### Minimum direct gap of BAsO4 (I-4) as a function of strain along [110] under uniaxial stress

We seek the strain along [110] under uniaxial stress that brings the minimum direct gap of BAsO4 (I-4) to 4.74 eV, within 0.01 eV, using PW91 calculations in GPAW. Before these calculations, the structures had been relaxed with PBE. Runs can be made only at 0, +1, +2 and +3 %.

At 0 %, the first run gives 4.81 eV.

Since the first run already sat at an end of the range and came out too high, every remaining candidate lies on one side of it. Next: +1 %. Result: 4.78 eV.

By a straight line through the last two points, the target lies at about +2.3 %. Next run at +2 %, the nearest possible setting, gives 4.74 eV.

The target is 4.74 eV, and this result is within the tolerance. Total: three runs.

Each run described above appears below, listed in the order it was made.

| strain (%) | minimum direct gap (eV) |
|---|---|
| 0 | 4.81 |
| 1 | 4.78 |
| 2 | 4.74 |